This section looks for the thickness of a film with (10-10) faces that gives HgS (wurtzite) an electron affinity of 4.786 eV, allowing a tolerance of 0.040 eV. The calculations were carried out with r2SCAN in GPAW. Only a fixed set of settings was available for the calculations, namely 3.6, 7.2, 10.8 and 14.4 Å, so the answer has to be one of these.

A first run was made at 10.8 Å, and the result is 5.007 eV. Since this is too high and a single run gives no direction, a second run followed at 14.4 Å, giving 5.164 eV. The value moved away from the target, so 3.6 Å, on the opposite side, was tried next and gives 4.372 eV. The target is bracketed by the runs at 3.6 Å and 10.8 Å, and the run at 7.2 Å, in between, gives 4.802 eV. As this falls within the tolerance, no further runs were needed.